For Ga7InAs7P (Cm), the biaxial strain in the (001) plane is sought that gives a mean nearest-neighbour distance of 2.4942 Å to within 0.0010 Å. Each setting is evaluated with PBE in VASP. Runs can be carried out at 0, +1, +2 and +3 %, and at no other settings.

Starting at +1 %, the calculation returns 2.4798 Å. It is known that stretching a crystal usually moves its atoms apart. With the current value too low, the search therefore continues at +2 %, where the result is 2.4872 Å. Drawing a straight line through the two most recent results puts the target near +2.9 %. The closest setting that can be used, +3 %, yields 2.4937 Å. That value is acceptable, and the search is complete.